Our task is to find, among 10 crystals that contain indium, a crystal whose band gap is 4.145 eV, within 0.030 eV. We use PBE+D3(BJ) in CP2K 2026.2 and calculate one candidate after another. Before these calculations, the crystal structures had been relaxed with a different method, r2SCAN. Here is the mean atomic mass of each candidate, which is already known:

```
candidate      structure  mean atomic mass (u)
In8CuAg3            C222                 108.8
InF3                R-3c                  43.0
InCu3O2             Pmma                  56.2
AlGa2In3As2P4         Cm                  65.4
AlInAsP             P3m1                  61.9
AlIn5As5P             Pm                  83.9
AlGaInSb3             Cm                  96.1
GaIn2AsP2             Cm                  72.7
AlGaInSb3             Cc                  96.1
Al2In3Sb5             C2                 100.7
```

To choose well, we use what earlier results show for crystals that contain indium, namely that a higher mean atomic mass mostly comes with a smaller band gap.

We begin with GaIn2AsP2, and the result is 0.387 eV.

That is too low, so next we try a crystal with a lower mean atomic mass: InF3, whose mean atomic mass is 43.0 u. It gives 4.151 eV.

This crystal meets the target of 4.145 eV, so no more candidates need to be checked. In total the search took two runs.